Finding the biaxial strain in the (10-10) plane at which BaAlSiH (P3m1) reaches a set band gap

I want the biaxial strain in the (10-10) plane at which BaAlSiH (P3m1) has a band gap of 0.47 eV, to within 0.01 eV. The runs are PBEsol calculations in GPAW 26.7.0. My calculations are restricted to 0, +1, +2 and +3 %, so the answer has to come from those runs.

Starting point: 0 %, giving 0.59 eV. With the first run at an end of the range and its value too high, only settings on one side remain. I tried +1 % and got 0.55 eV. Drawing a straight line through the last two results, I expect the target near +3.0 %. I run the closest setting, +3 %, and get 0.47 eV. The result matches the target of 0.47 eV closely enough, so I end the search.